We screen 10 crystals of three elements for an effective electron mass of 0.52 mₑ, allowing 0.04 mₑ, with sequential PBEsol calculations in VASP.

We list the minimum direct gap of all candidates, taken from earlier calculations, in the table below.

| candidate | structure | minimum direct gap (eV) |
|---|---|---|
| Zr3SiO8 | P-43m | 4.0 |
| Sc2TeS2 | Immm | 1.1 |
| Mg4TeO7 | F-43m | 0.7 |
| Mg3Te2S | P3m1 | 1.6 |
| BaPtS3 | P6_3/mmc | 0.8 |
| LiInO2 | P4_12_12 | 1.7 |
| TaCoSn | half-Heusler | 1.5 |
| NbAlO4 | Pmn2_1 | 2.5 |
| KAg2Cl3 | Immm | 1.5 |
| TiPtGe | half-Heusler | 1.8 |

We select candidates using earlier results for crystals of three elements, in which a larger minimum direct gap mostly accompanies a larger effective electron mass.

1. The first candidate is Mg3Te2S, whose effective electron mass comes out at 0.22 mₑ.
2. The value falls short of the target. We therefore choose TiPtGe, whose minimum direct gap is larger at 1.8 eV, and obtain 0.54 mₑ.

This crystal is therefore the one we look for, and the search ends.